The question was at which share of V replaced by Hf the density of VCo (CsCl type) comes to 11.8 g/cm³, within 0.2 g/cm³. I answered it by calculations with HSE06 in the unnamed code. Only the settings 0, 25, 50, 75 and 100 % can be run, and no values in between.

The calculation at 25 %, the first of the series, gave 8.8 g/cm³. This value is too low. As one run does not show which way to go, I tried 0 % next, which gave 7.4 g/cm³. On a straight line through the two latest runs, the target falls at about 79 %. The run at 75 %, the closest available, gave 11.0 g/cm³. A linear estimate based on the last two runs gives about 92 %, so I took the nearest available setting, 100 %. It gave 11.9 g/cm³. As this is within the tolerance, no further runs were needed. The search took four runs in total.